# Finding the strain along [001] under uniaxial stress that gives Mn2Fe2Ni5Pt (P4mm) the wanted uniaxial stress

For Mn2Fe2Ni5Pt (P4mm), I'm looking for the strain along [001] under uniaxial stress that gives a uniaxial stress of 0.630 GPa ± 0.070 GPa, using r2SCAN+rVV10 in the unnamed plane-wave code. For this check, the available settings are -1, -0.5, +0.5 and +1 %, so the answer has to come from one of those.

At +0.5 % the result is 0.418 GPa.

The value so far is too low. Since more stretching needs more tensile stress, the next run goes to +1 %, which gives 0.791 GPa.

This search ends without a match. The target, 0.630 GPa, falls between the results for the neighbouring settings +0.5 % and +1 %, and neither is close enough. +1 % comes nearest, with 0.791 GPa. A linear estimate puts the target at roughly +0.78 %.